We want to find the biaxial strain in the (0001) plane at which Ga4InN5 (R-3m) has a band gap of 1.55 eV, give or take 0.01 eV. The runs use HSEsol in the unnamed code. The structures used here were relaxed beforehand with PBEsol. The set of settings that can be run is fixed to -1, 0, +0.5 and +1 %.

Our first setting is +1 %, which gives 1.48 eV. With the first run at the end of the range already too low, every remaining candidate lies on one side. The workflow picks +0.5 % and obtains 1.55 eV. This meets the target within the tolerance. The search took two runs in total.